## Finding the thickness of a film with (110) faces that gives ZnBeO2 (I-42d) the wanted electron affinity

Our question is this: which thickness of a film with (110) faces brings the electron affinity of ZnBeO2 (I-42d) to 3.601 eV, to within 0.006 eV? To find out, we run calculations with PBEsol in VASP. For this question, the runs are limited to 4.5, 6, 7.5 and 9 Å. Other settings cannot be computed here.

The calculation at 7.5 Å comes first and gives 3.627 eV. We are above the target, and one run is not enough to know the direction. So the next run is at 9 Å, and it gives 3.659 eV. The last step went the wrong way, so the next run is at 6 Å, on the other side. It gives 3.599 eV. Good, that lies within the tolerance of the target value. The search ends here.

Below you will find all of the runs above, listed in the order in which they were done.

| thickness (Å) | electron affinity (eV) |
|---|---|
| 7.5 | 3.627 |
| 9 | 3.659 |
| 6 | 3.599 |